### Searching crystals that contain zinc for a chosen band gap

Which of 10 crystals that contain zinc has a band gap of 2.127 eV, within 0.080 eV? We calculated the band gap one candidate at a time with PBEsol+D3 in GPAW. The crystal structures had been relaxed beforehand with PBE. Below, each candidate is shown with its known mean atomic mass.

```
candidate	structure	mean atomic mass (u)
ZnS	P6_3mc	48.7
Zn2CdTeS2	Imm2	72.5
MgZn3Se4	Pmm2	67.0
ZnSe	zinc blende	72.2
BaZnSbF	P4/nmm	85.9
MgZn3Te4	Pmm2	91.4
MgZn3S4	Pmm2	43.6
MgZn3O4	Pmm2	35.6
SrZn2Si2	Imm2	54.9
ZnSeO4	Cmcm	34.7
```

Earlier results for crystals that contain zinc show that those with a higher mean atomic mass mostly have a smaller band gap, which guides the choice among these candidates. Starting with ZnS, we obtain 1.909 eV. Too low, so a lower mean atomic mass was needed next. MgZn3S4, with a mean atomic mass of 43.6 u, yields 2.124 eV. That is close enough to the target, 2.127 eV, and the search ends with this crystal after two runs.